# Searching crystals that contain nitrogen for a target minimum direct gap

The aim is to find, among 14 crystals that contain nitrogen, one with a minimum direct gap of 1.768 eV, within a tolerance of 0.100 eV. The calculations use LDA in CP2K and are done one candidate at a time. Earlier calculations give the volume per atom for every candidate, as shown in the following table.

| candidate | structure | volume per atom (Å³) |
|---|---|---|
| GaAlN2 | P-4m2 | 10.685 |
| B4AsN3 | P-6m2 | 10.949 |
| ScAlN2 | P3m1 | 11.914 |
| ScInN2 | Pmc2_1 | 14.467 |
| BN | P6_3/mmc | 8.782 |
| Y3GaN4 | P-43m | 15.716 |
| Sc2GaN3 | P3m1 | 12.983 |
| ScGaN2 | Pmc2_1 | 12.405 |
| AlB2N3 | C2/m | 10.021 |
| AlGa5N6 | P-6m2 | 12.832 |
| B6PN5 | P-6m2 | 9.879 |
| AlGaB2N4 | P3m1 | 8.201 |
| GaAlN2 | Pm | 10.691 |
| YSc3InN5 | R3m | 11.778 |

Earlier results for crystals that contain nitrogen show that those with a larger volume per atom mostly have a smaller minimum direct gap. This guides the choice of the next candidate. The search begins with GaAlN2 (Pm), and the result is 3.124 eV. Since the result exceeds the target, the next choice is Sc2GaN3, whose volume per atom of 12.983 Å³ is larger. It yields 2.617 eV. The result lies above the target, so the search moves to a larger volume per atom. ScInN2, at 14.467 Å³, gives 2.347 eV. The value is too high, which points to a larger volume per atom. The next choice, Y3GaN4 at 15.716 Å³, yields 0.358 eV. The search ends here without a match. Judging by the results so far and the rule that guided the search, the crystal we are looking for should have a volume per atom between 14.467 Å³ and 15.716 Å³, but none of the candidates not yet computed falls in that range. The closest result came from ScInN2, at 2.347 eV.